A crystal with a prescribed cohesive energy from among crystals of three elements

Which of 11 crystals of three elements reaches a cohesive energy of 3.084 eV/atom, within 0.080 eV/atom? To answer this, I computed the cohesive energy of one candidate at a time with AFQMC in the unnamed code with VASP 6.6.1. The crystal structures were relaxed beforehand with HSE06. The table below gives the known mean atomic mass of every candidate.

```
candidate         mean atomic mass (u)
GaAgO2 (R-3m)                       52
SrMgO2 (P4/mmm)                     36
PNO (I2_12_12_1)                    20
Si6GeC5 (P31m)                      25
BaSrO2 (P4/mmm)                     64
MgCdSe2 (P-4m2)                     74
AlAgS2 (P3m1)                       50
HgCN2 (R-3m)                        60
AgGaS2 (P3m1)                       60
MgCN2 (R-3m)                        16
ZnGeP2 (P-4m2)                      50
```

Earlier results for crystals of three elements show that those with a higher mean atomic mass mostly have a lower cohesive energy. I used this trend to guide the choice of candidates.

I began with AlAgS2 and found a cohesive energy of 4.003 eV/atom. With the result too high, I selected BaSrO2, which has a higher mean atomic mass of 64 u. It yielded 5.102 eV/atom. With BaSrO2, the value went the wrong way, despite the rule of thumb. I conclude that the mean atomic mass is not all that counts, and I continued with the remaining candidates. Since the result is above the target, the next candidate was MgCdSe2, with a higher mean atomic mass of 74 u. This gave 3.076 eV/atom. At 3.076 eV/atom, the 3.084 eV/atom target is met by MgCdSe2. In all, the search required three runs.